Tuning the strain normal to the plane of KLaTiO4 (P4/nmm) by biaxial strain in the (001) plane

The goal is a strain normal to the plane of 0.903 % for KLaTiO4 (P4/nmm), within 0.200 %. We vary the biaxial strain in the (001) plane and calculate with SevenNet-0 in SevenNet. Calculations are available only at -1.6, -0.8, +0.8 and +1.6 %.

The search begins at -1.6 %, with a result of 1.984 %. The value so far is too high. Since a crystal that is stretched in a plane usually gets thinner across it, the next run uses +0.8 %. It gives -0.926 %.

Drawing a straight line through the last two results points to about -0.71 %. At the nearest setting, -0.8 %, the result is 0.970 %. The result lies within the tolerance. The search ends after three runs.

The table below lists all runs in the order in which they were made.

| strain (%) | normal strain (%) |
|---|---|
| -1.6 | 1.984 |
| 0.8 | -0.926 |
| -0.8 | 0.970 |